LiZr2InNi (Cmmm): which biaxial strain in the (001) plane gives a strain normal to the plane of -0.618 %, to within 0.100 %? Calculations with PBE in CP2K should answer this. Possible settings for the runs: -1, -0.5, +0.5 and +1 % only.

Starting at -1 % gives 1.046 %. -0.5 % next, because the value is too high and a crystal that is stretched in a plane usually gets thinner across it. Result: 0.494 %. From a linear estimate the target lies at about +0.51 %. The run at +0.5 %, as near as is available, gives -0.568 %. Result at +0.5 % is -0.568 %, which is within tolerance. Stopping here, three runs in all.

The runs, tabulated in the order they were performed:

| strain (%) | normal strain (%) |
|---|---|
| -1 | 1.046 |
| -0.5 | 0.494 |
| 0.5 | -0.568 |